Which of 13 films that contain gallium has a surface energy of 1.742 J/m², within 0.060 J/m²? We calculate the surface energy for one candidate at a time, using PBE in VASP. Below is the mean nearest-neighbour distance of each candidate. These numbers are from earlier calculations.

```
candidate,crystal structure,film,mean nearest-neighbour distance (Å)
AlGa2Sb3(11-20),P3m1,6.6 Å,2.6880
Al2GaSbAs2(11-20),P3m1,4.2 Å,2.4672
AlGaPN(11-20),P3m1,10.6 Å,2.0003
GaInP2(100),Pmn2_1,8.1 Å,2.4015
Al2Ga2AsP3(010),Cm,9.8 Å,2.3670
Ga3AlN4(010),Cm,6.4 Å,1.8706
AlGa2Sb2As(100),Imm2,4.3 Å,2.5481
GaP(110),zinc blende,11.7 Å,2.3618
AlGaO3(001),C2/m,22.4 Å,1.8512
AlGaSbAs(010),Cm,6.3 Å,2.5283
GaIn2Sb2As(100),Imm2,8.9 Å,2.6245
MgScGaO4(11-20),R3m,8.3 Å,1.9557
Ga2In3As5(010),Cm,8.5 Å,2.5365
```

I used a trend from earlier results for films that contain gallium. In these, a larger mean nearest-neighbour distance mostly comes with a lower surface energy. Our first candidate is AlGaO3(001), with a calculated surface energy of 1.940 J/m². The value is too high, so the next crystal needs a larger mean nearest-neighbour distance. We try MgScGaO4(11-20) (1.9557 Å) and get 1.135 J/m². From the last two results, a straight line suggests a mean nearest-neighbour distance near 1.8769 Å. We take Ga3AlN4(010), whose mean nearest-neighbour distance is 1.8706 Å. The result is 1.750 J/m². This is within the tolerance of the target. So this is the crystal we were looking for.